The biaxial strain in the (001) plane that brings KHf2BiO6 (Amm2) to a chosen band gap

This search looks for the biaxial strain in the (001) plane that gives KHf2BiO6 (Amm2) a band gap of 3.24 eV, within 0.02 eV. Each run is a calculation with PBE in VASP. Runs were possible at a fixed set of values, namely 0, +1.5, +3 and +4.5 %.

A first run at 0 % returns 3.47 eV.

The first run sat at one end of the range of settings, and its result came out too high. That leaves settings on one side only. The next run, at +3 %, gives 3.23 eV.

This meets the target closely enough, and the search ends.

By interpolation, the value would hit 3.24 eV exactly at roughly +2.87 %.